Using VASP at the r2SCAN level, we search for the strain along [100] under uniaxial stress at which Al2CuRu (Cmme) attains a density of 6.98 g/cm³, to within 0.01 g/cm³. The settings considered here are limited to -2.4, -1.2, 0, +1.2 and +2.4 %.

The first calculation, at +1.2 %, gives 6.84 g/cm³.

The result to date is too low. It is established that stretching a crystal usually lowers its density, so the search continues with 0 %, for which a value of 6.88 g/cm³ is obtained.

A linear estimate from the two latest runs gives approximately −3.0 %. Running at the nearest available setting, −2.4 %, yields 6.98 g/cm³.

This value meets the target within the tolerance, and no further calculations are required.

For reference, the complete set of runs is given below in order of execution.

```
strain (%)  density (g/cm³)
1.2                    6.84
0                      6.88
−2.4                   6.98
```